This page records a search for the pressure that gives CoNiRuSi6 (I4mm) a lattice parameter c of 16.7168 Å, within 0.0060 Å. All runs were made with PBEsol in Quantum ESPRESSO. The runs are restricted to 0, 1.5, 3, 4.5 and 6 GPa.

The search is started at 0 GPa, where 16.8011 Å results.

Because pressure usually shortens the lattice parameters, a value that is too high indicates on which side the next setting should lie. The setting 1.5 GPa was taken and yielded 16.7730 Å.

The linear estimate from the last two runs is about 4.5 GPa. At 4.5 GPa, the closest setting available, 16.7154 Å is obtained.

With this, the target of 16.7168 Å is met within the tolerance, and the search is ended.